The task here is to find the share of Ni replaced by Pd that brings the maximum atomic spin moment of FeNiPt (Cm) to 3.063 μB, with a tolerance of 0.010 μB. The answer comes from calculations with PBEsol using SIESTA. Before these calculations, the structures had been relaxed with another method, PBE. Calculations are available only at the following settings: 0, 25, 50, 75 and 100 %.

At 0 %, the first calculation gives 2.912 μB. Since the first run already sat at one end of the range of settings and its value was too low, the remaining candidates all lie on one side of it. Of these, 50 % comes next, and it gives 3.032 μB. The change was in the right direction but not large enough. So we move further, to 75 %, which gives 3.084 μB. The target of 3.063 μB lies between the results for 50 % and 75 %, which are neighbouring settings, but neither result is within the tolerance. The closer of the two is 75 %, at 3.084 μB. A straight line between the two results reaches the target at about 65 %.